**Selection among crystals that contain gold by density**

From a set of 14 crystals that contain gold, a crystal with a density of 6.4 g/cm³ is sought, with a tolerance of 0.4 g/cm³. The density is computed for one candidate at a time using r2SCAN in the unnamed code. The known values of mean atomic mass for the candidates are given below.

| candidate | structure | mean atomic mass (u) |
|---|---|---|
| Au7Pd | Fm-3m | 185.7 |
| LiAu2 | CdI2 type | 133.6 |
| AuPb4 | Ccce | 205.2 |
| Nb3Au | Pm-3n | 118.9 |
| TiAu4Pt4 | Cm | 179.6 |
| InAu3Sb2 | I4/mmm | 158.2 |
| AuSnAs | C2 | 130.2 |
| LiAuB2C2 | P-3m1 | 41.6 |
| Zr3HfIn6Au6 | I-42m | 145.2 |
| AgAuO | Cmme | 106.9 |
| Nb3Au | Cmmm | 118.9 |
| Cu2AuSn3 | Cm | 113.4 |
| Au5Pd | R32 | 181.9 |
| Sc3AuRu2 | P4/mmm | 89.0 |

The selection of candidates is guided by earlier results for crystals that contain gold, in which a higher mean atomic mass mostly goes with a higher density. The first candidate is Nb3Au (Cmmm), whose density comes out as 11.1 g/cm³. The value lies above the target. The search therefore moves to LiAuB2C2, whose mean atomic mass of 41.6 u is lower, and obtains 6.3 g/cm³. This crystal meets the criterion, and no further candidates need to be examined.